### Search among crystals that contain indium for a target Fermi velocity

This search runs through 10 crystals that contain indium one at a time, calculating the Fermi velocity with LAK in VASP 6.6.1, until one gives 4.4 ×10⁵ m/s within 0.3 ×10⁵ m/s. The crystal structures were relaxed beforehand with PBEsol.

For each candidate, the mean atomic mass is known in advance. The table lists it.

| candidate | structure | mean atomic mass (u) |
|---|---|---|
| Ti2In | I4/mmm | 70.2 |
| InSbAsP | Pmm2 | 85.6 |
| InFeMo | I4mm | 88.9 |
| InCuAgIr | Pmmm | 119.6 |
| In2Au | CdI2 type | 142.2 |
| NaInO | P4/mmm | 51.3 |
| GaIn | C2/m | 92.3 |
| LiIn2Ir | Heusler | 107.2 |
| InCuAgRh | Pmmm | 97.3 |
| InAg2Sn | P4/mmm | 112.3 |

Among crystals that contain indium, a higher mean atomic mass has mostly gone with a higher Fermi velocity in earlier results. The search uses this as a guide.

1. First, In2Au is calculated. Result: 11.7 ×10⁵ m/s.
2. This is too high, so the next candidate has a lower mean atomic mass: InFeMo, with 88.9 u. It gives 4.3 ×10⁵ m/s.

With this result inside the tolerance, the crystal is identified and the search is complete after two runs.